**A hunt through crystals that contain aluminium for a given band gap**

Which of 9 crystals that contain aluminium has a band gap of 0.94 eV, within 0.10 eV? We calculate the band gap of one candidate at a time with HSE06@PBE in GPAW 26.7.0. A prior relaxation with r2SCAN fixes the crystal structures used here. The search can draw on the mean atomic mass, known for all candidates and listed below.

```
candidate   structure  mean atomic mass (u)
AlGa2N3          Immm                    35
AlIn2As3         P3m1                    80
AlTlTe2        I4/mcm                   122
YAlInN3          Imm2                    45
AlGa2N3        Cmc2_1                    35
NaZr2AlO6        Pmm2                    33
Al4SbAs3           Cm                    57
Al4GaSb5         Imm2                    79
AlGa3SbAs3         Cm                    73
```

Earlier results for crystals that contain aluminium show that those with a higher mean atomic mass mostly have a smaller band gap. This trend guides the choice of candidates. YAlInN3 goes first, with a band gap of 2.42 eV. That is too high, so we pick a crystal with a higher mean atomic mass: AlIn2As3, with 80 u. It gives 0.87 eV. This crystal fits the target, and the search finishes after two runs.